In this search, the setting that changes is the thickness of a film with (10-10) faces, and the goal is a minimum direct gap of 1.74 eV for Zn2SeS (P6_3mc), within 0.01 eV. All runs use PBEsol in Quantum ESPRESSO. Only the following settings can be computed: 6.7, 10.1, 13.4 and 16.8 Å.

We begin at 10.1 Å, which gives 1.59 eV.

That is too low, and a single run does not show which way to move, so a second run is made at 13.4 Å. It gives 1.53 eV.

Since the last change made things worse, the next run goes the other way, to 6.7 Å. The result is 1.74 eV.

That result lies within the tolerance, and the search ends here, after three runs.